### On the choice of biaxial strain in the (0001) plane for a given band gap of La2O3 (P6/mmm)

Calculations with PBEsol, performed in Quantum ESPRESSO, are used to determine the biaxial strain in the (0001) plane at which the band gap of La2O3 (P6/mmm) equals 1.297 eV to within 0.010 eV. Within this study, a crystal can be evaluated at -2, -1, 0, +1 and +2 % only.

A first calculation is made at 0 % and returns 1.406 eV. As the result exceeds the target and its dependence on the setting is not yet known, a second point is taken at +1 %, which gives 1.457 eV.

A straight line through the last two results reaches the target at about -2.1 %. The nearest available setting, -2 %, gives 1.299 eV. With this result inside the tolerance, the search is complete after three runs.